Finding the pressure at which Ge7Pb (P3m1) reaches a wanted lattice parameter c

At which pressure does the lattice parameter c of Ge7Pb (P3m1) reach 13.710 Å, within 0.010 Å? We answer this with GFN1-xTB calculations in tblite 0.8.0. Runs can be performed at 0, 1, 2, 3 and 4 GPa, but not at any intermediate setting.

At 0 GPa, the first result is 13.829 Å.

So far the value is too high. We know that pressure usually shortens the lattice parameters, so the search continues with 2 GPa and obtains 13.711 Å. This lies within the tolerance, which completes the search.